Here it is shown how one of 14 crystals that contain zinc can be found with a formation energy within 0.050 eV/atom of -1.224 eV/atom. Each calculation is made with r2SCAN in the unnamed code and covers a single candidate.

The volume per atom of each candidate is known from earlier calculations and is listed in the following table.

| candidate | volume per atom (Å³) |
|---|---|
| TiZn2SnO6 (R3) | 10.877 |
| Mg3ZnSi2 (Pn-3m) | 20.079 |
| Zn2GeO3 (P3m1) | 13.535 |
| La2ZnPd2Sn (Pc) | 23.877 |
| Zn2Pb2As3P (R3m) | 25.883 |
| ZnSnO2 (R3m) | 14.907 |
| Zn5HgSe2S4 (Cm) | 21.546 |
| ZnAg2SnS4 (I-42m) | 22.918 |
| Mg2ZnCdS4 (P4/mmm) | 18.100 |
| Zn5Cd2Te7 (R3m) | 30.419 |
| ZnBeTe2 (I-42d) | 25.421 |
| SrCaZn4P4 (C2/m) | 19.769 |
| Mg2Zn3Te3Se2 (R3m) | 27.817 |
| Zn4SeS3 (P3m1) | 20.353 |

Earlier results for crystals that contain zinc show that those with a larger volume per atom mostly have a higher formation energy. This is used to guide the choice of the next candidate. The calculation is first made for Zn5Cd2Te7, giving -0.544 eV/atom. A smaller volume per atom should bring the value down, so ZnAg2SnS4 is chosen, with 22.918 Å³. Its result is -0.498 eV/atom. The result for ZnAg2SnS4 has moved away from the target, against the rule of thumb. So volume per atom is not all that counts, and the search is continued. A smaller volume per atom should bring the value down, so ZnSnO2 is chosen, with 14.907 Å³. Its result is -1.219 eV/atom. Since the result is close enough to the target, -1.224 eV/atom, this crystal is taken as the answer.